# The biaxial strain in the (0001) plane at which Al4Sb3As (R3m) has the wanted mean nearest-neighbour distance

Goal: find the biaxial strain in the (0001) plane at which Al4Sb3As (R3m) has a mean nearest-neighbour distance of 2.611 Å (±0.001 Å). All runs used PBEsol in the unnamed code. Runs are only available at 0, +1, +2 and +3 %.

First run at 0 %, result 2.585 Å. The value is too low, and since stretching a crystal usually moves its atoms apart, the next run uses +1 %. It gives 2.597 Å. A straight line through the last two runs reaches the target at about +2.2 %. The nearest available setting is +2 %, which gives 2.608 Å. Not far enough yet. Going further, to +3 %, gives 2.611 Å. This is within the tolerance, and the search is done.